# Searching over strain along [110] under uniaxial stress for a target mean nearest-neighbour distance in Si7C (P-4m2)

For Si7C (P-4m2) I wanted the strain along [110] under uniaxial stress at which the mean nearest-neighbour distance reaches 2.2180 Å, within 0.0010 Å. I searched for it with MEAM calculations in LAMMPS. The available settings are -3, -1.5, 0, +1.5 and +3 %. No runs are possible between or beyond these values.

My first run was at 0 %. It gave 2.2271 Å. At this point the result was too high. It is known that stretching a crystal usually moves its atoms apart, and that told me which side to search on. The next setting was -3 %, with a result of 2.2176 Å. Since this lies within the tolerance, no further runs were needed. The search took two runs in total.